**Effect of strain along [001] under uniaxial stress on the volume per atom of B2AsN (P-4m2)**

Goal: find the strain along [001] under uniaxial stress at which B2AsN (P-4m2) has a volume per atom of 9.68 Å³, within 0.01 Å³. We use PBE calculations in VASP. Values are available at -1.5, -1, -0.5 and 0 %. Other settings have no entries.

At -1 %, the first run gives 9.62 Å³. So far the result is too low. We know that stretching a crystal usually gives it more volume. This points to 0 %, which gives 9.68 Å³. The result is within the tolerance, so no further run is needed.